# Crystals that contain magnesium: screening by minimum direct gap

The minimum direct gap of 11 crystals that contain magnesium is calculated one by one with PBEsol in ABINIT until one comes to 1.68 eV within 0.08 eV. Before these calculations, all structures had been relaxed with PBE.

For every candidate the mean atomic mass is available beforehand:

| candidate | structure | mean atomic mass (u) |
|---|---|---|
| MgS | P6_3mc | 28.2 |
| Mg3P2O8 | P2_1/c | 20.2 |
| Mg3Te2Se | P3m1 | 67.8 |
| MgO | wurtzite | 20.2 |
| Mg2SnO4 | spinel | 33.0 |
| Mg2ZnSe2S | I-4m2 | 50.7 |
| MgZn2O3 | P6_3mc | 33.8 |
| MgSnO3 | R-3 | 38.2 |
| MgZrAl2O6 | R32 | 26.5 |
| MgSe | wurtzite | 51.6 |
| Mg2SeS | P3m1 | 39.9 |

The candidates are crystals that contain magnesium. Earlier results for crystals that contain magnesium indicate that a higher mean atomic mass mostly comes with a smaller minimum direct gap, and this guides which candidate is tried.

The search begins with MgO, whose minimum direct gap comes out at 3.31 eV.

The result exceeds the target. Next is MgSnO3, whose mean atomic mass is higher at 38.2 u, and it gives 2.68 eV.

Drawing a straight line through the last two results gives a mean atomic mass near 66.8 u. Mg3Te2Se, with 67.8 u, is the closest left and gives 1.72 eV.

This matches the target of 1.68 eV within the tolerance, so the crystal is the one looked for.